# A target effective electron mass among crystals that contain barium

Of 11 crystals that contain barium, one is sought whose effective electron mass is 0.48 mₑ, within 0.01 mₑ. Runs use rev-vdW-DF2 in CP2K, one candidate after another.

The table lists the minimum direct gap for each candidate, taken from earlier calculations.

| candidate | minimum direct gap (eV) |
|---|---|
| BaLiBi (P-6m2) | 0.35 |
| BaCdAsF (P4/nmm) | 1.02 |
| BaTiO3 (P4mm) | 2.24 |
| K3BaSe2Br (P4/mmm) | 0.60 |
| BaIF (P4/nmm) | 3.94 |
| K3BaSe2Cl (P4/mmm) | 0.65 |
| BaLiSb (P-6m2) | 0.61 |
| BaAlSiH (P3m1) | 1.18 |
| Ba3Te2Se (P-6m2) | 2.04 |
| BaMg2Sb2 (P-3m1) | 1.25 |
| Ba2Bi2Se5 (P-3m1) | 0.45 |

For crystals that contain barium, earlier results link a larger minimum direct gap with a larger effective electron mass in most cases. That trend steers the choice of candidate.

The first candidate is K3BaSe2Br, with an effective electron mass of 0.30 mₑ. Too low. The next candidate should have a larger minimum direct gap, so Ba3Te2Se (2.04 eV) is tried. It gives 0.49 mₑ. This is the crystal in question, and the search ends.